Among crystals that contain vanadium: finding a crystal with a given density of states near the Fermi level

The question was which of 14 crystals that contain vanadium had a density of states near the Fermi level of 1.77 states/eV per atom, within 0.04 states/eV per atom. We calculated the density of states near the Fermi level one candidate at a time, with PBEsol in VASP. Earlier work had computed the mean nearest-neighbour distance for all candidates. The values follow.

```
candidate	structure	mean nearest-neighbour distance (Å)
VAu4O4	I-42m	1.957
VMoS5	I4mm	2.190
V4P2O	P-6m2	2.086
NbV	CsCl type	2.707
V2SnC	P6_3/mmc	2.236
V2GaNiN	P4/mmm	2.075
ZrTi2VN4	P2/m	2.110
V3Mo2	R-3m	2.588
V2MnFe	P4/mmm	2.451
VRh3	P6_3/mmc	2.630
NbV	P2_1/m	2.609
TaV2N3	I4/mmm	2.012
Ti3V2CN4	R3m	2.071
TiV	Pmmn	2.572
```

Among crystals that contain vanadium, a larger mean nearest-neighbour distance had mostly gone with a higher density of states near the Fermi level in earlier results. We used this to choose. We started with VRh3. It gave 0.59 states/eV per atom. This was too low. We picked NbV (CsCl type), with a larger mean nearest-neighbour distance of 2.707 Å. The result was 1.78 states/eV per atom. This was the one. It met the target of 1.77 states/eV per atom, and the search ended after two runs.